We want the share of Pb replaced by Ge at which SnPb3Se4 (Pm-3m) has a mean nearest-neighbour distance of 3.0368 Å, to within 0.0100 Å. The runs below use MACE-MPA-0 in MACE 0.3.16. For this question, the choice is limited to 0, 33.3, 66.7 and 100 %, since those are the only settings at which runs are possible.

At 0 %, the result is 3.0932 Å. Starting from an extreme setting, the first result was too high. Settings on that side are exhausted by definition, so we move inward to 66.7 %. The result there is 2.9625 Å. Drawing a straight line through the last two results, the target falls at about 29 %. The nearest setting we can use is 33.3 %. It gives 3.0333 Å. That result is close enough to the target, and the search ends.